## A target surface energy among films that contain palladium

Using LAMMPS 22 Jul 2025 with EAM, the workflow calculates the surface energy of 10 films that contain palladium one by one until it finds a value of 1.585 J/m², within 0.020 J/m². As a starting point, the workflow draws on earlier calculations of the mean nearest-neighbour distance, listed here for every candidate.

```
candidate     crystal structure    film  mean nearest-neighbour distance (Å)
AuPd(100)                P4/nmm   5.7 Å                                2.696
TaPd8(100)               I4/mmm  16.5 Å                                2.731
CoNi2Pd(010)               C2/m   7.8 Å                                2.490
FeNiPd(010)                Imm2   5.3 Å                                2.539
FePd3(111)           Cu3Au type   4.5 Å                                2.645
PdPt3(111)           Cu3Au type   9.1 Å                                2.688
FeCoPd2(110)               Pmmm   6.6 Å                                2.598
FePd(11-20)                R-3m   5.4 Å                                2.559
Co2NiPd(110)               Pmmm   6.2 Å                                2.514
AuPd3(111)           Cu3Au type   4.5 Å                                2.692
```

Since, among films that contain palladium, the surface energy has mostly been lower where the mean nearest-neighbour distance is larger, the workflow takes this into account when choosing the next candidate. Beginning with AuPd(100), the workflow obtains a surface energy of 1.357 J/m². The result falls short of the target, so the search moves to FeCoPd2(110), whose mean nearest-neighbour distance of 2.598 Å is smaller. It gives 1.624 J/m². This is too high, so the next candidate should have a larger mean nearest-neighbour distance. The choice is FePd3(111), whose mean nearest-neighbour distance is 2.645 Å, and it gives 1.571 J/m². The result matches the target of 1.585 J/m² within the tolerance, so the search stops with this crystal.